Picking one of the crystals of space group I4/mmm that contain cobalt by its formation energy

Which crystal should we pick? The candidates are 10 crystals of space group I4/mmm that contain cobalt. The goal is a formation energy of -0.54 eV/atom, within 0.03 eV/atom. We compute the formation energy of each candidate separately, with PBEsol in VASP. The table below lists the mean nearest-neighbour distance for each candidate. These values come from earlier calculations.

| candidate | mean nearest-neighbour distance (Å) |
|---|---|
| FeCoNi4Pt6 | 2.611 |
| Al8CoCu2Ru | 2.452 |
| TaCo3 | 2.545 |
| Mn2FeCoNi10Pd2 | 2.458 |
| YCo2Ge2 | 2.451 |
| InCo4Sn2Sb | 2.517 |
| Fe4CoO5 | 2.094 |
| Co3Pd2 | 2.517 |
| CaCo2Ge2 | 2.459 |
| ScAl8Co4 | 2.506 |

We can use a trend seen in crystals of space group I4/mmm that contain cobalt. Those with a larger mean nearest-neighbour distance mostly have a higher formation energy.

1. We begin with YCo2Ge2. Its calculated formation energy is -0.69 eV/atom.
2. To bring the value up, the next candidate has a larger mean nearest-neighbour distance: ScAl8Co4 (2.506 Å). The result is -0.53 eV/atom.

This crystal meets the target, -0.54 eV/atom, and we stop after two runs.